We want to find the pressure that brings the mean nearest-neighbour distance of Si3C (R3m) to 1.96 Å, within 0.01 Å. The mean nearest-neighbour distance is calculated with PBE, using CP2K. Only the settings 0, 5, 10 and 15 GPa can be used for the calculations.

We start at 0 GPa, which gives 2.03 Å. So far the result is too high. It is known that pressure usually brings the atoms closer together, and this points to 10 GPa as the next setting. That run gives 1.98 Å. From the last two runs, a linear estimate places the target near 14.0 GPa. The run at 15 GPa, the nearest available setting, gives 1.96 Å. That is within the accepted range of the target, so the search finishes here.